Task: find the pressure at which the volume per atom of Ti7NiSi8 (Cm) reaches 14.770 Å³, within 0.070 Å³. Calculations with PBE in VASP answer this. At 0, 4, 8, 12 and 16 GPa a run is possible, and at no other setting.

A first calculation at 12 GPa returns 13.676 Å³. So far the result is too low, and pressure lowers the volume per atom. That points to 8 GPa, which gives 13.982 Å³. By a linear estimate, the target lies near -2.3 GPa. The next run uses the nearest setting, 0 GPa, and returns 14.733 Å³. That is within the tolerance of the target, so the search ends.